Which of the crystals of three elements reaches a target longitudinal speed of sound

Using vdW-DF-cx in SIESTA 5.4.2, we calculate the longitudinal speed of sound of 11 crystals of three elements one after another until one reaches 5.254 km/s within 0.100 km/s.

The following table gives the mean atomic mass of each candidate, available before the search.

| candidate | mean atomic mass (u) |
|---|---|
| HgPbTe2 (R-3m) | 166 |
| LiMgAl (half-Heusler) | 19 |
| Li4H3I (Pm-3m) | 20 |
| LuTlCu2 (Heusler) | 127 |
| CaMgGe (half-Heusler) | 46 |
| RbCdSb (P4/nmm) | 107 |
| Li2SnPb (P4/mmm) | 85 |
| HfSiC2 (P-4m2) | 58 |
| NaLi2P (Heusler) | 17 |
| Cs3BrCl2 (Immm) | 92 |
| Pb2SeS (R-3m) | 131 |

Earlier results for crystals of three elements show that those with a higher mean atomic mass mostly have a lower longitudinal speed of sound, and this trend guides the choice among the candidates.

1. The search begins with NaLi2P, which yields 6.487 km/s.
2. Being above the target, this points to a crystal with a higher mean atomic mass, and CaMgGe, at 46 u, yields 5.198 km/s.

This crystal is the one sought, and the search ends.